Here the task is to pick, out of 8 crystals of four elements, one whose effective electron mass is 1.30 mₑ, within 0.06 mₑ. Each candidate is run separately with GLLB-SC in GPAW. For the structures themselves, a prior relaxation with PBE was used.

For each candidate, the minimum direct gap is available from earlier calculations:

```json
[
  {"candidate": "BaSrMg4P4", "structure": "P-3m1", "minimum direct gap (eV)": 2.99},
  {"candidate": "Zr2HfTiO8", "structure": "Cm", "minimum direct gap (eV)": 5.30},
  {"candidate": "Au2BiAsO8", "structure": "C2", "minimum direct gap (eV)": 2.64},
  {"candidate": "Ge2Sb2Te3Se2", "structure": "Cm", "minimum direct gap (eV)": 0.62},
  {"candidate": "TaNb2AsO10", "structure": "Pm", "minimum direct gap (eV)": 3.83},
  {"candidate": "YBe2N2Cl", "structure": "P-6m2", "minimum direct gap (eV)": 3.24},
  {"candidate": "Al2Ga4Sb3P3", "structure": "P-4m2", "minimum direct gap (eV)": 0.73},
  {"candidate": "MgCd2TeSe2", "structure": "P3m1", "minimum direct gap (eV)": 1.57}
]
```

Going by earlier results for crystals of four elements, those with a larger minimum direct gap mostly have a larger effective electron mass. This guides which one to try.

1. A first run on Ge2Sb2Te3Se2 yields 0.23 mₑ.
2. To bring the value up, YBe2N2Cl is next, as its minimum direct gap is larger (3.24 eV). The result is 1.15 mₑ.
3. From a linear estimate, the target should be near a minimum direct gap of 3.67 eV. Among the remaining crystals, TaNb2AsO10 (3.83 eV) is closest and gives 1.23 mₑ.
4. Too low. Moving to a larger minimum direct gap, the next candidate is Zr2HfTiO8 at 5.30 eV, giving 1.56 mₑ.

After four runs, I have to report no hit. The guiding rule, together with what the runs gave, puts the minimum direct gap of the wanted crystal between 3.83 eV and 5.30 eV, with 1.30 mₑ as the aim. No candidate left untried falls there. Nearest was TaNb2AsO10, with 1.23 mₑ.